Target: density of states near the Fermi level of 0.527 states/eV per atom for LaTe (rock salt), within 0.004 states/eV per atom. Setting to vary: biaxial strain in the (111) plane. Calculations with PBE in CP2K 2026.2. The available settings are -4.5, -3, -1.5 and 0 %. Nothing in between can be run.

At 0 % the value is 0.607 states/eV per atom. The first run used the setting at one end of the range. Its value was too high. Only settings on one side are left, so −3 % is next. It gives 0.555 states/eV per atom. From a straight line through the last two results: about −4.6 %. Nearest setting, −4.5 %, gives 0.524 states/eV per atom. Result at −4.5 % is 0.524 states/eV per atom. That meets 0.527 states/eV per atom. Stopping here.